At which share of Zr replaced by Ta does the density of states near the Fermi level of Zr5Te4 (I4/m) reach 0.67 states/eV per atom, within 0.01 states/eV per atom? Calculations with r2SCAN-L in VASP 6.6.1 answer this. Before the calculations, each structure was relaxed with r2SCAN. Runs are possible only at 0, 4, 6.67 and 10 %.

The search begins at 4 %, with a result of 0.64 states/eV per atom. With the value below target and no direction yet known, a run at 6.67 % follows and yields 0.61 states/eV per atom. Following a straight line through the last two runs leads to about 1.3 %. At 0 %, nearest to that, the result is 0.68 states/eV per atom. The target of 0.67 states/eV per atom is met within the tolerance, and the search is complete after three runs.